The minimum direct gap of AlGa2InO6 (R3) should reach 5.197 eV, within 0.010 eV. The pressure needed for this is found by PBE0@PBE calculations in GPAW. The crystal structures were relaxed beforehand with PBEsol. Runs can be made at 0, 2, 4 and 6 GPa and at no other settings.

A first run at 4 GPa gives 5.285 eV. Too high, and the direction is not yet known. A probe at 6 GPa gives 5.367 eV.

A straight line through the two latest results meets the target near 1.9 GPa, so 2 GPa is run next. It gives 5.199 eV. The result meets the target of 5.197 eV within tolerance, so the search stops here, after three runs.